For AlAgO2 (P6_3/mmc), which biaxial strain in the (11-20) plane gives a strain normal to the plane of -0.4 %, to within 0.1 %? Calculations with PBEsol, run in the unnamed plane-wave code, will tell us. The set of available settings is limited to -1.5, -0.75, +0.75 and +1.5 %.

The first run, at -0.75 %, gives 0.4 %.

The value so far is too high. Since a crystal that is stretched in a plane usually gets thinner across it, the next setting should be +0.75 %, which gives -0.4 %.

This result is close enough to the target, so no further runs are needed.